# Finding the biaxial strain in the (001) plane that gives ZnTe (zinc blende) a target minimum direct gap

The task is to find the biaxial strain in the (001) plane that puts the minimum direct gap of ZnTe (zinc blende) at 1.304 eV, with a tolerance of 0.003 eV. We calculate with LDA, using VASP. The available settings are -1, -0.5, 0, +0.5 and +1 %. There are no runs at any other setting.

At 0 %, the result is 1.289 eV.

+0.5 % next, since the result is too low and a single run shows no direction. It gives 1.240 eV.

Wrong direction. We go to −1 %, on the other side, and get 1.303 eV.

This lies within the tolerance of the target, and the search is done.

All runs so far, in the sequence in which they were made, are collected below.

| strain (%) | minimum direct gap (eV) |
|---|---|
| 0 | 1.289 |
| 0.5 | 1.240 |
| −1 | 1.303 |